Using WC in SIESTA 5.4.2, we calculate the mean nearest-neighbour distance of Sb4P3I3 (Pm) at several values of the pressure until it reaches 2.781 Å, within 0.001 Å. Calculations are available only at 0, 1, 2, 3 and 4 GPa, so the answer has to be chosen from among these settings.

At 0 GPa, the first run gives a value of 2.795 Å. As the value we have is too high, we use the fact that pressure usually brings the atoms closer together to decide where to go next. This points to 2 GPa, for which the calculation gives 2.781 Å. This meets the target of 2.781 Å within the tolerance, which ends the search.